## Locating the strain along [001] under uniaxial stress that gives SiGe (zinc blende) a chosen band gap

The aim is to find the strain along [001] under uniaxial stress at which the band gap of SiGe (zinc blende) reaches 1.032 eV, to within 0.010 eV. Calculations with TASK in GPAW 26.7.0 are used for this. Each structure had first been relaxed with HSE06. Calculations are restricted to 0, +1.2, +2.4 and +3.6 %, with no values in between.

The search starts at +2.4 %, which gives 0.956 eV. The result falls short of the target. To find the direction, a second run is made at +1.2 %, which gives 1.037 eV. That meets the target of 1.032 eV within the tolerance, and the search stops after two runs. Interpolation between the runs puts exactly 1.032 eV at about +1.27 %.